This search covers 12 crystals that contain phosphorus, and the aim is a band gap of 0.932 eV within 0.200 eV. Candidates are calculated one by one with PBE in GPAW 26.7.0. Before these calculations, all structures were relaxed with LDA.

Already known for all candidates, the mean atomic mass is listed below.

| candidate | mean atomic mass (u) |
|---|---|
| Cs2Zn2B2As3PO16 (P1) | 35.8 |
| CdSiP2 (P3m1) | 50.6 |
| In2AsP (P-4m2) | 83.9 |
| ZnSnP2 (I-42d) | 61.5 |
| Al2In10Sb10AsP (P1) | 105.2 |
| Al3SbAsP (P3m1) | 51.4 |
| In4Sb2AsP (Ama2) | 101.1 |
| HfMoPC (P3m1) | 79.4 |
| B6Sb5P (P3m1) | 58.7 |
| Ga3PO7 (R3m) | 32.0 |
| YZn3As2P (P-6m2) | 66.6 |
| GaP (R-3m) | 50.3 |

The choice draws on earlier results for crystals that contain phosphorus: those with a higher mean atomic mass mostly show a smaller band gap.

First in line is HfMoPC, whose band gap is 0.000 eV. Too low. Next comes ZnSnP2, whose mean atomic mass is lower, at 61.5 u, and its result is 1.034 eV. Thus the crystal being looked for is found after two runs.